Screening of films with (010) faces that contain tin for a target work function

Calculations with PBEsol in VASP are used to find, among 13 films with (010) faces that contain tin, a crystal whose work function equals 4.621 eV to within 0.050 eV. Only one candidate is calculated at a time.

The mean nearest-neighbour distance of each candidate, known from earlier calculations, is listed in the following table.

```
candidate         crystal structure                    film  mean nearest-neighbour distance (Å)
CuAuSn2(010)                   Pnnm                  10.9 Å                                 2.65
CuAg2Sn(010)                 P2_1/m                   6.8 Å                                 2.73
SrCaSn(010)                    Pnma                   7.7 Å                                 3.16
Sn2Sb2Te5(010)                   Cm                   9.3 Å                                 2.94
Ni2CuSn(010)                   Ama2                   9.2 Å                                 2.48
SnPb2TeSe2(010)                Immm                  19.6 Å                                 2.97
CdAuSn8(010)                   C222                  17.7 Å                                 2.86
InPdSn(010)                       –  7 Å, Sn at the surface                                 2.82
CuAuSn8(010)                   C222                  17.4 Å                                 2.74
AuPdSn8(010)                   C222                  11.5 Å                                 2.77
Sn2Sb2Te4Se(010)                 Cm                   9.1 Å                                 2.86
CaSn(010)                      Cmcm                  22.9 Å                                 3.07
In3AuSn(010)                     Cm                   3.5 Å                                 2.89
```

For films with (010) faces that contain tin, a larger mean nearest-neighbour distance has been found in earlier results to go mostly with a smaller work function, and the selection was guided accordingly. The calculation for CaSn(010), chosen as the first candidate, gives 2.580 eV. This result is too low, so a crystal with a smaller mean nearest-neighbour distance is taken next: CuAuSn2(010), with a mean nearest-neighbour distance of 2.65 Å. It gives 4.443 eV. A crystal with a smaller mean nearest-neighbour distance is required because the result lies below the target. Ni2CuSn(010), with a mean nearest-neighbour distance of 2.48 Å, is calculated next and gives 4.602 eV. This is within the tolerance of the target, 4.621 eV, and this crystal is therefore identified as the one sought. The search ended after three runs.